## The biaxial strain in the (0001) plane that gives LaNi3 (R-3m) a chosen density

The target is a density of 9.039 g/cm³ for LaNi3 (R-3m), within 0.010 g/cm³. The setting to vary is biaxial strain in the (0001) plane. Each run uses PBEsol in VASP. The settings at which a calculation may be performed are restricted to -1, -0.5, 0, +0.5 and +1 %.

The search begins at 0 %. There the value is 8.946 g/cm³. So far the result was too low. It is known that stretching a crystal usually lowers its density. That pointed to −1 % as the next setting. The run gave 9.046 g/cm³. The target is met within the tolerance. That ends the search after two runs.